### Which of the crystals of space group P6_3/mmc that contain oxygen has the required minimum direct gap

We look among 10 crystals of space group P6_3/mmc that contain oxygen for one with a minimum direct gap of 2.61 eV, to within 0.04 eV. Each candidate is calculated separately with PBEsol in CP2K. Previous calculations provide the mean nearest-neighbour distance for every candidate:

```
candidate  mean nearest-neighbour distance (Å)
LiInO2                                    1.88
BaPdO3                                    2.19
LiO                                       1.80
YAuO2                                     2.08
CsYO2                                     2.40
LiYO2                                     1.90
YCuO2                                     1.93
NaNbO2                                    2.21
ScAuO2                                    2.06
LuGaO3                                    1.99
```

For crystals of space group P6_3/mmc that contain oxygen, previous results indicate that the minimum direct gap mostly falls as the mean nearest-neighbour distance rises: a larger mean nearest-neighbour distance tends to mean a smaller minimum direct gap. The choice of candidate follows this trend.

First up is CsYO2, with a calculated minimum direct gap of 1.17 eV. To bring the value up toward the target, we try a smaller mean nearest-neighbour distance. LuGaO3, at 1.99 Å, gives 2.54 eV. A straight line through the last two results suggests a mean nearest-neighbour distance near 1.97 Å. YCuO2, at 1.93 Å, is the nearest remaining candidate and yields 2.63 eV. That meets the requirement, and this crystal is the one the search was after. The search took three runs.